Al2GaAs2P (P3m1): setting the volume per atom by pressure

The task is to find the pressure at which the volume per atom of Al2GaAs2P (P3m1) reaches 21.6 Å³, within 0.1 Å³. We answer this with GFN1-xTB calculations in tblite. The available settings are 0, 0.5, 1 and 2 GPa. Nothing in between can be computed.

At 0 GPa, our first calculation gives 22.2 Å³.

A value that is too high has to be corrected, and because pressure lowers the volume per atom, the correction means going to 0.5 GPa. That run gives 22.0 Å³.

The last step went the right way but not far enough, so we go further, to 1 GPa. That gives 21.8 Å³.

Since the last step went the right way without reaching the target, we try 2 GPa, further on, which gives 21.5 Å³.

This is within the tolerance of the target, so the search stops here.